Share of Na replaced by W required for a specified volume per atom in Na (Pm-3n)

Objective: find the share of Na replaced by W at which the volume per atom of Na (Pm-3n) reaches 36.36 Å³, within 1.00 Å³. Method: PET-OMAD-S calculations in UPET 0.3.1. The set of permitted settings is 0, 12.5, 87.5 and 100 %. Runs outside this set are not possible.

A first calculation at 87.5 % returns 15.99 Å³. Since the result falls short of the target and a single point gives no direction, a probe at 100 % follows. It returns 15.94 Å³. The step increased the deviation. Going the other way, to 0 %, gives 36.56 Å³. The target of 36.36 Å³ is met within tolerance, and the search stops here. By interpolation between the runs, exactly 36.36 Å³ corresponds to about 0.9 %.

The following table records each run described above, in the order performed.

<table>
<tr><th>share replaced (%)</th><th>volume per atom (Å³)</th></tr>
<tr><td>87.5</td><td>15.99</td></tr>
<tr><td>100</td><td>15.94</td></tr>
<tr><td>0</td><td>36.56</td></tr>
</table>